NaO (P-62m): the biaxial strain in the (11-20) plane that gives a chosen minimum direct gap

At which biaxial strain in the (11-20) plane does the minimum direct gap of NaO (P-62m) reach 2.27 eV, within 0.01 eV? Calculations with PBE in VASP answer this. Calculations can be done at -2.4, -1.6, -0.8 and 0 % and at no other setting.

A first calculation at 0 % yields 2.19 eV.
A value that is too low at the outermost setting leaves a single direction open. The search therefore continues with -1.6 % and obtains 2.27 eV.
The result lies close enough to 2.27 eV, so the search stops after two runs.